Search over strain along [110] under uniaxial stress for a target volume per atom of KCdSb (P4/nmm)

Using the unnamed code with r2SCAN, we change the strain along [110] under uniaxial stress for KCdSb (P4/nmm) until its volume per atom lies within 0.02 Å³ of 32.28 Å³. Calculations are limited to the settings -1.5, -0.75, 0, +0.75 and +1.5 %.

A first calculation at -1.5 % yields 31.96 Å³.

So far the result is too low, and stretching a crystal usually gives it more volume. The search therefore moves to 0 % and obtains 32.16 Å³.

A straight line through the last two results points to roughly +0.90 %. We take +0.75 %, the nearest setting available, and get 32.27 Å³.

The result is close enough to 32.28 Å³, and the search ends here.

All runs described above appear below in the order in which they were carried out.

```
strain (%)  volume per atom (Å³)
-1.5                       31.96
0                          32.16
0.75                       32.27
```